Finding the strain along [001] under uniaxial stress that gives SrCu2O2 (I4_1/amd) a chosen mean nearest-neighbour distance

Here we search for one setting. What strain along [001] under uniaxial stress brings the mean nearest-neighbour distance of SrCu2O2 (I4_1/amd) to 1.9544 Å? We accept any result within 0.0020 Å. The runs use the unnamed code with PBEsol. Runs are possible at -2, -1, 0, +1 and +2 %, and at no other setting.

Run one, at 0 %, gives 1.9462 Å. So far the value is too low. Since stretching a crystal usually moves its atoms apart, the search moves to +2 %. That run gives 1.9620 Å.

A linear estimate from the last two runs puts the target near +1.0 %. We take the closest setting we have, +1 %. The result is 1.9541 Å. This is close enough to the target of 1.9544 Å. We stop here.